Among 9 crystals of three elements, I wanted to find one with a band gap of 3.68 eV, allowing 0.10 eV. Rather than calculating all of them, I computed the band gap with HSE06@PBE in GPAW 26.7.0 for one candidate after another. Before these calculations, I relaxed the structures with a different method, PBE.

The table below gives the mean atomic mass of every candidate, which was known before the search began.

| candidate | structure | mean atomic mass (u) |
|---|---|---|
| SrPbTe2 | R-3m | 137.5 |
| Pb6Te5Se | C2/m | 163.3 |
| SnSiO4 | Cmmm | 35.1 |
| ZnTl2I4 | P2_1 | 140.2 |
| HfSiO4 | P2_1 | 45.1 |
| AlBN2 | R3m | 16.5 |
| Cd2SnF6 | I4/mmm | 50.8 |
| In4TeS3 | Pm | 85.4 |
| SiGe5N8 | I-4 | 35.9 |

My choice is guided by earlier results for crystals of three elements, in which those with a higher mean atomic mass mostly show a smaller band gap. I began with In4TeS3, for which the band gap comes out as 1.60 eV. This is too low, so I turned to a crystal with a lower mean atomic mass: SnSiO4, whose mean atomic mass is 35.1 u. It gives 3.73 eV. This is the crystal I was looking for, so the search ends here, after two runs.